Calculations with PBE in the unnamed code are used to find the pressure at which ScCl3 (ReO3 type) has a minimum direct gap of 3.10 eV, within 0.01 eV. The workflow accepts -2, -1, 0, 0.3, 0.7, 1.5, 3, 5, 7.5 and 10 GPa as settings and no others.

The initial run is made at 0 GPa and gives 3.19 eV.

With one result too high and no direction known, the next run goes to 3 GPa. It gives 3.28 eV.

A straight line through the last two runs reaches the target at about -3.00 GPa. The nearest available setting is -2 GPa, which gives 3.09 eV.

This value is close enough to the target, and the search stops here.